At what share of Hf replaced by Zr does the volume per atom of Hf4CN3 (R-3m) come to 11.577 Å³, within 0.020 Å³? Calculations with PET-OMAD-S in UPET 0.3.1 will settle this. The calculations are limited to a fixed set of settings, namely 0, 37.5, 62.5, 87.5 and 100 %, and no values in between are available.

A first run at 87.5 % yields 11.970 Å³. We are too high, but one run does not show which direction lowers the value. A second run at 37.5 % gives 11.750 Å³.

The step helped but fell short, so we push on to 0 %, which yields 11.589 Å³. That meets the tolerance, and we can stop after three runs.